# What share of Sn replaced by Ge gives Sn (diamond) the volume per atom we want?

We want the share of Sn replaced by Ge at which Sn (diamond) has a volume per atom of 25.2 Å³, to within 0.6 Å³, and we find it with CHGNet 0.3.0 calculations in the chgnet package. Only 0, 12.5, 62.5, 87.5 and 100 % are available as settings for the runs.

To begin with, a run at 100 % gives 23.9 Å³. The opening run sat at one end of the range of settings, and its value was too low. With only one direction left to explore, we move to 87.5 %, which produces 25.4 Å³. This meets the target of 25.2 Å³ within the tolerance, so no further runs are needed. In all, the search took two runs. Interpolated between the runs, the precise point for 25.2 Å³ lies near 89.2 %.